## Matching a required minimum direct gap within a set of crystals that contain germanium

Which of 13 crystals that contain germanium reaches a minimum direct gap of 7.0 eV within 0.2 eV? I address this with G0W0@PBE calculations in VASP 6.6.1, one candidate after another. All structures were relaxed with PBEsol prior to the calculations reported here. For guidance, the table below gives the known mean atomic mass of each candidate.

| candidate | mean atomic mass (u) |
|---|---|
| GeO2 (P3_221) | 34.9 |
| LiGeBO4 (I-4) | 22.1 |
| TiGeO4 (F-43m) | 30.7 |
| Si3Ge (Pmn2_1) | 39.2 |
| GeSnO3 (Amm2) | 47.9 |
| Ge2SnO6 (C2) | 40.0 |
| HfZn2GeO6 (R3) | 47.8 |
| SiGe (Ama2) | 50.4 |
| Si4GeSn (I-4m2) | 50.6 |
| ZrPtGe (half-Heusler) | 119.6 |
| GeSnO4 (I4_1/a) | 42.6 |
| GeO2 (I-42d) | 34.9 |
| HfTiGe2O6 (Fm-3m) | 46.8 |

Earlier results for crystals that contain germanium show that those with a higher mean atomic mass mostly have a smaller minimum direct gap. I use this trend to guide the choice of the next candidate.

1. For the first candidate, GeO2 (I-42d), the calculation gives 6.7 eV.
2. With the result below the target, I move to TiGeO4, whose mean atomic mass of 30.7 u is lower. The calculation gives 7.0 eV.

The value agrees with 7.0 eV within the tolerance, so this crystal is the answer to the search.